The problem is to find the share of Sr replaced by Ca at which the Sommerfeld coefficient of Sr3V2O7 (I4/mmm) reaches 1.33 mJ/(K²·mol of atoms), within 0.01 mJ/(K²·mol of atoms). Calculations with PBEsol+DMFT in w2dynamics are used to answer it. The crystal structures used here had previously been relaxed with r2SCAN. The calculations assume a paramagnet at 600 K. The search is restricted to the settings at which runs can be performed, namely 0, 50, 83.3 and 100 %.

We begin at 100 %, which yields 1.19 mJ/(K²·mol of atoms).

The first run was placed at one end of the range of settings, and its result came out too low. Only settings on one side are left to try, so the search moves to 50 %, which gives 1.30 mJ/(K²·mol of atoms).

Since the last step moved toward the target without reaching it, we continue to 0 %, where the result is 1.33 mJ/(K²·mol of atoms).

This agrees with the target within the tolerance, and the search concludes.